Calculations with PBEsol in the unnamed plane-wave code were used to find at which isotropic strain the width of the top valence band of SrO (rock salt) came to 1.01 eV, within 0.01 eV. The runs were restricted to the following settings: -3, -2.5, -2, -1.5, -0.5, 0, +0.5, +1, +1.5, +2, +2.5 and +3 %.

The run at +2 % came first and gave 1.04 eV. The result exceeded the target, but one run alone did not indicate the direction. A second run at 0 % gave 1.15 eV. A straight line through the last two runs reached the target at about +2.55 %. The nearest available setting, +2.5 %, gave 1.01 eV. This lay within the tolerance, and no further settings were tried.